### Finding the strain along [0001] under uniaxial stress that gives ZnO (wurtzite) a chosen minimum direct gap

The aim is to find the strain along [0001] under uniaxial stress that brings the minimum direct gap of ZnO (wurtzite) to 1.90 eV, to within 0.01 eV. Each run is a calculation with G0W0@PBE in VASP 6.6.1. Before these calculations, the structures were relaxed with a different method, PBEsol. Calculations are available only at -1.5, 0, +1.5 and +3 %.

The search begins at 0 %, which gives 2.04 eV.
As the value exceeds the target and the direction is not yet known, the next run is at -1.5 %. It gives 2.09 eV.
The last two runs, joined by a straight line, point to about +4.2 %. The nearest setting on offer is +3 %. It gives 1.91 eV.
Since the value is now within the tolerance, no further runs are needed. The search took three runs in all.